**Which pressure yields the wanted mean nearest-neighbour distance in BAs (zinc blende)**

Which pressure gives BAs (zinc blende) a mean nearest-neighbour distance of 2.038 Å? A deviation of up to 0.002 Å is accepted. The mean nearest-neighbour distance is calculated with PBEsol in Quantum ESPRESSO. Calculations can be done for 0, 2.5, 5, 7.5 and 10 GPa and for no other setting.

We start at 0 GPa and get 2.070 Å.

The result is too high, and pressure usually brings the atoms closer together. So 2.5 GPa is the next setting. It yields 2.058 Å.

A straight line through the last two runs reaches the target near 6.7 GPa. The nearest available setting is 7.5 GPa, which gives 2.037 Å.

That is within the tolerance, so no further run is needed. Total: three runs.